### Choosing among crystals that contain sulfur by their effective hole masses

Which of 13 crystals that contain sulfur has an effective hole mass of 0.309 mₑ, within 0.030 mₑ? The effective hole mass is calculated with r2SCAN in GPAW 26.7.0, one candidate at a time. These calculations use structures that had already been relaxed with PBE. From earlier calculations we know the band gap of each candidate. These values are collected below.

<table>
<tr><th>candidate</th><th>structure</th><th>band gap (eV)</th></tr>
<tr><td>KLuS2</td><td>R-3m</td><td>2.76</td></tr>
<tr><td>In2SeS</td><td>Pmn2_1</td><td>1.54</td></tr>
<tr><td>RbLuS2</td><td>R-3m</td><td>2.73</td></tr>
<tr><td>Al2SeS</td><td>Pmn2_1</td><td>2.06</td></tr>
<tr><td>Ge4Se5S3</td><td>C2</td><td>2.12</td></tr>
<tr><td>In2Cu2Te3S</td><td>C2</td><td>0.30</td></tr>
<tr><td>Mg2ZnCdS4</td><td>P4mm</td><td>1.07</td></tr>
<tr><td>Ba3ZnP2S</td><td>P4/mmm</td><td>0.57</td></tr>
<tr><td>ZrSO</td><td>half-Heusler</td><td>1.52</td></tr>
<tr><td>CsLuS2</td><td>R-3m</td><td>2.49</td></tr>
<tr><td>Mg3Se2S</td><td>P3m1</td><td>3.26</td></tr>
<tr><td>GaCuSeS</td><td>I2_12_12_1</td><td>0.69</td></tr>
<tr><td>GaCuS2</td><td>I-42d</td><td>1.03</td></tr>
</table>

In crystals that contain sulfur, as earlier results show, the effective hole mass is mostly larger where the band gap is larger. This points to which candidate to take. The search starts with Ba3ZnP2S, which gives 0.389 mₑ. This is too high, so the next candidate should have a smaller band gap: In2Cu2Te3S, with 0.30 eV. It gives 0.338 mₑ. This crystal meets the target of 0.309 mₑ within the tolerance, so it is the one we wanted.